We seek, among 10 films that contain magnesium, one with a surface energy of 2.660 J/m² (tolerance 0.060 J/m²). Candidates are calculated one by one with r2SCAN in VASP 6.6.1. Earlier calculations give the mean nearest-neighbour distance of each candidate, listed below.

\begin{tabular}{lrrr}
\hline
candidate & crystal structure & film & mean nearest-neighbour distance (Å) \\
\hline
MgGaNi2(110) & Heusler & 6.2 Å & 2.458 \\
MgSc2Ga2(100) & P4/mbm & 10.8 Å & 2.733 \\
MgF2(101) & rutile & 7.7 Å & 1.936 \\
Mg2Cu2SnSb(100) & Pmn2\_1 & 4.3 Å & 2.572 \\
MgPbTeSe(11-20) & R3m & 8.5 Å & 2.692 \\
MgHg2Te3(100) & I-4m2 & 4.6 Å & 2.753 \\
MgInBr3(001) & Pnma & 22.7 Å & 2.739 \\
MgZn2CdO4(010) & Amm2 & 7.9 Å & 1.910 \\
MgPbSeS(11-20) & P-6m2 & 7.9 Å & 2.642 \\
MgSnAs2(110) & I-42d & 8.6 Å & 2.575 \\
\hline
\end{tabular}

Among films that contain magnesium, a larger mean nearest-neighbour distance has mostly gone with a lower surface energy in earlier results, and we use this to choose.

1. We begin with MgHg2Te3(100), which gives 0.186 J/m².
2. The value is too low. Moving to a smaller mean nearest-neighbour distance, MgZn2CdO4(010) (1.910 Å) gives 2.628 J/m².

The result agrees with the target of 2.660 J/m² within the tolerance, so this is the crystal sought.